### Crystals that contain lithium screened for a given minimum direct gap

The task was to find which of 15 crystals that contain lithium had a minimum direct gap of 3.795 eV, within 0.100 eV. The minimum direct gap was calculated with PBEsol in Quantum ESPRESSO for one candidate at a time.

The table below gives the formation energy for each candidate, taken from calculations made earlier.

```
candidate     structure  formation energy (eV/atom)
LiAlC      half-Heusler                      -0.137
Li2TiWO6             R3                      -2.535
Li2AlGaO4        Pmn2_1                      -2.413
LiZnInS2          I-4m2                      -0.721
Li6AsClO5         F-43m                      -1.899
LiIn2AgS4           I-4                      -0.700
Li2SiN2          I4/mmm                      -0.414
LiTlSe2           I-42d                      -0.585
CaLi2SiO4         I-42m                      -2.773
LiIn5Te8             C2                      -0.351
Li4NF            I4_1/a                      -1.262
Li2SiPbO4        P3_121                      -2.229
Li7NbO6              R3                      -2.198
Li2WSnO6             R3                      -2.084
Li4I2O           I4/mmm                      -1.589
```

Previous results for crystals that contain lithium pointed to a smaller minimum direct gap in those with a higher formation energy, and this served as the guide for the search.

1. The calculation for the first candidate, LiIn2AgS4, gave 1.219 eV.
2. The result was below the target, and we moved to a lower formation energy with Li2SiPbO4 (-2.229 eV/atom), which gave 3.159 eV.
3. The last two results, joined by a straight line, suggested a formation energy of about -2.730 eV/atom. The next run was therefore for CaLi2SiO4, at -2.773 eV/atom, and gave 5.864 eV.
4. A linear estimate from the last two results placed the target near a formation energy of -2.357 eV/atom. The closest remaining candidate was Li2AlGaO4 (-2.413 eV/atom), which gave 3.776 eV.

That result matched 3.795 eV within the tolerance, so the search stopped after four runs.